### Selecting a crystal by its effective hole mass from among crystals that contain boron

The task is to find, among 12 crystals that contain boron, a crystal with an effective hole mass of 0.26 mₑ, within 0.02 mₑ. Candidates are calculated one after another with r2SCAN in the unnamed code. Values of the minimum direct gap from earlier calculations are available for all candidates and are listed below.

| candidate | minimum direct gap (eV) |
|---|---|
| AuBS2 (P3m1) | 1.0 |
| GaB2SbAs2 (P3m1) | 0.5 |
| Al3BN4 (Cmc2_1) | 4.6 |
| Al2GaBN4 (Pm) | 3.9 |
| Al2GaB2As5 (Imm2) | 0.7 |
| Sc3BN4 (Cmc2_1) | 1.7 |
| GaB2SbP2 (P3m1) | 0.6 |
| ScGa2BN4 (P3m1) | 2.9 |
| BN (zinc blende) | 9.6 |
| Sc4InBN6 (P3m1) | 1.1 |
| Ga3B2P5 (R3m) | 0.9 |
| Cu2B2SeS3 (C2) | 1.8 |

For crystals that contain boron, earlier results indicate that a larger minimum direct gap mostly goes with a larger effective hole mass, and the choice of candidates is guided by this. We begin with Cu2B2SeS3, which gives 0.51 mₑ. Since the value lies above the target, GaB2SbP2 follows, with its smaller minimum direct gap of 0.6 eV. It yields 0.23 mₑ. A linear estimate from the last two results suggests a minimum direct gap of about 0.7 eV. The closest remaining candidate is Al2GaB2As5, at 0.7 eV, which yields 0.25 mₑ. The search ends with Al2GaB2As5: its value of 0.25 mₑ meets the target, after three runs in total.